## Finding the biaxial strain in the (001) plane that gives LuVO4 (I4_1/amd) a chosen volume per atom

For LuVO4 (I4_1/amd), a volume per atom of 12.793 Å³ is targeted, with a tolerance of 0.020 Å³. The biaxial strain in the (001) plane is varied, and each setting is calculated with PBEsol in the unnamed plane-wave code. The search is restricted to 0, +0.8, +1.6 and +2.4 %, since runs are possible at these settings alone.

The first run, at 0 %, gives 12.633 Å³. The last result was too low. The correction follows from the fact that stretching a crystal usually gives it more volume. The next run was made at +1.6 %. This gave 12.928 Å³. A straight line through the last two runs reaches the target at about +0.87 %. The nearest available setting is +0.8 %, which gives 12.779 Å³. This value is within the tolerance. The search ends after three runs.